One candidate at a time, the transverse speed of sound of 10 crystals of space group Pm-3m is calculated with PBE in VASP until one comes to 4.26 km/s, within 0.10 km/s.

The table lists the mean nearest-neighbour distance of every candidate, taken from earlier calculations.

\begin{tabular}{lr}
\hline
candidate & mean nearest-neighbour distance (Å) \\
\hline
Ba3PbSe4 & 3.2799 \\
Hf4CN3 & 2.2811 \\
CeZr3O8 & 2.2416 \\
ZnCo3C & 2.0212 \\
Sc3TlC & 2.4668 \\
Zr4CN3 & 2.3122 \\
Nb4C3N & 2.2331 \\
Ti4CN3 & 2.1341 \\
KNa3Cl4 & 2.9549 \\
Sc3InC & 2.4671 \\
\hline
\end{tabular}

Earlier results for crystals of space group Pm-3m show that those with a larger mean nearest-neighbour distance mostly have a lower transverse speed of sound. This guides the choice.

Run 1 is Nb4C3N. Its transverse speed of sound is 5.00 km/s. The value is above the target, so Sc3InC comes next. Its mean nearest-neighbour distance, 2.4671 Å, is larger, and its result is 4.23 km/s. This is the crystal that was looked for, after two runs.